Sought among 13 sheets that contain sulfur: an electron affinity of 3.355 eV, within 0.090 eV. Candidates are calculated one at a time with SCAN in VASP. Below are the mean nearest-neighbour distances of all candidates, as calculated earlier.

| candidate | mean nearest-neighbour distance (Å) |
|---|---|
| MoS2 | 2.400 |
| BeAl2S4 | 2.228 |
| BiSbTe2S | 2.950 |
| Bi2S3 | 2.781 |
| MgAl2S4 | 2.257 |
| GaS | 2.331 |
| PtS2 | 2.372 |
| ZrHfS4 | 2.538 |
| ZrS3 | 2.336 |
| Bi2Sb2Te4SeS | 2.964 |
| W3Se4S2 | 2.450 |
| BiSbS3 | 2.741 |
| ZnAl2S4 | 2.250 |

Earlier results for sheets that contain sulfur show that a larger mean nearest-neighbour distance mostly goes with a larger electron affinity. This guides the choice of candidates.

The first candidate, GaS, gives 3.655 eV.

Above the target, so a smaller mean nearest-neighbour distance is tried next. ZnAl2S4, at 2.250 Å, gives 3.327 eV.

Close enough to 3.355 eV, so this is the crystal sought.